**Screening crystals that contain calcium for density**

The target is a density of 3.77 g/cm³, within 0.10 g/cm³, among 14 crystals that contain calcium. Each candidate is calculated in turn with PET-MAD-S 1.6+D3(BJ), using UPET 0.3.1.

Each candidate's mean atomic mass, known beforehand, is given in the following table.

```
candidate   structure  mean atomic mass (u)
Ca2AgSb       Heusler                  77.4
SrCa2SnF8        P4mm                  36.5
SrCaNCl           R3m                  44.3
Ca2NCl          P-3m1                  32.4
CaLiAlF6        P-31c                  20.9
Ca2ZrSnO6       Fm-3m                  38.6
Ca4SeS3         Pm-3m                  41.9
CaAlBiO        P6_3mc                  73.0
CaPbI4           P2/m                 125.8
Ca3PCl3         Pm-3m                  36.8
CaBr2        fluorite                  66.6
CaS         rock salt                  36.1
CaSiAs2         I-42d                  54.5
Ca2Mg4Bi3P         Cm                  83.5
```

Earlier results for crystals that contain calcium show that those with a higher mean atomic mass mostly have a higher density. This guides the choice among the candidates.

1. The search opens with Ca2Mg4Bi3P, whose density comes out as 5.08 g/cm³.
2. With the result too high, SrCaNCl is chosen for its lower mean atomic mass of 44.3 u. It returns 3.56 g/cm³.
3. On a straight line through the previous two results, the target falls at a mean atomic mass of about 49.7 u. Next is CaSiAs2 (54.5 u), giving 3.84 g/cm³.

The search ends here, since this crystal meets the target of 3.77 g/cm³.